Matching a target minimum direct gap within crystals of space group P6_3/mmc

We search among 12 crystals of space group P6_3/mmc for a crystal with a minimum direct gap of 2.5 eV, within 0.1 eV. We calculate the minimum direct gap for one candidate at a time with PBE in FLEUR. Before computing these values, we optimize the structures with LDA. All candidates come with a known mean atomic mass, given in the following table.

| candidate | mean atomic mass (u) |
|---|---|
| K3Bi | 82 |
| Rb2Te | 100 |
| PbTe | 167 |
| MgTe | 76 |
| Zr2SN2 | 49 |
| CuScO2 | 35 |
| MgO | 20 |
| GaInO3 | 47 |
| GaCuO2 | 41 |
| InCuO2 | 53 |
| ScN | 29 |
| AlCuO2 | 31 |

The choice of candidates follows a trend seen in earlier results for crystals of space group P6_3/mmc. In these, a higher mean atomic mass usually comes with a smaller minimum direct gap. Our first calculation, for GaCuO2, gives 1.9 eV. A lower mean atomic mass should raise the result, so we calculate MgO, with 20 u, and find 3.6 eV. From a straight line through the two most recent results, the target corresponds to a mean atomic mass of about 34 u. The closest remaining crystal is CuScO2 (35 u), with a result of 2.3 eV. A linear estimate from the last two results places the target near a mean atomic mass of 33 u. The nearest remaining candidate, AlCuO2 with 31 u, yields 2.5 eV. This crystal is therefore the one we look for, and the search ends.